My aim in this section is to find the strain along [0001] under uniaxial stress at which GaAlN2 (R-3m) attains a minimum direct gap of 2.72 eV, to within 0.01 eV. The calculations were done with PBEsol, using Quantum ESPRESSO 7.5. The available data are limited to the settings -0.8, 0, +0.8 and +1.6 %.

I started the search at 0 %, where the value comes out as 2.83 eV. As the value is too high and its dependence on the setting is not yet known, I made a second run at +1.6 %. It gives 2.71 eV. With this result inside the tolerance, no further runs are needed. The search took two runs.